The question here is what biaxial strain in the (0001) plane brings the density of BiSb3Te6 (R3m) to 7.049 g/cm³, to within 0.006 g/cm³. Calculations with LDA in SIESTA answer it. For this check, the available settings are -1, -0.5, 0, +0.5 and +1 %, so the answer has to come from one of those.

First run at 0 %: 7.080 g/cm³.

The value so far is too high. Since stretching a crystal usually lowers its density, the next run goes to +1 %, which gives 7.016 g/cm³.

A straight line through the last two runs reaches the target at about +0.48 %. The nearest available setting is +0.5 %, which gives 7.048 g/cm³.

That is within the tolerance, so the search stops here.